Calculations with PBEsol in VASP 6.6.1 are used to find the pressure at which the lattice parameter c of W2MoSi6 (C222) comes to 6.51 Å, allowing a deviation of 0.01 Å. The available settings are restricted to 0, 2.5, 5 and 10 GPa, and no intermediate values can be computed.

A first calculation at 2.5 GPa yields 6.57 Å. The next run uses 5 GPa and gives 6.55 Å. This setting was chosen because the value so far was too high, and pressure usually shortens the lattice parameters. A linear estimate from the last two results places the target near 10.0 GPa. The run is therefore made at 10 GPa, the closest setting available, and yields 6.51 Å. The result is thus close enough to the target, and the search is complete after three runs.

The following table gives all runs in the order in which they were made.

| pressure (GPa) | c (Å) |
|---|---|
| 2.5 | 6.57 |
| 5 | 6.55 |
| 10 | 6.51 |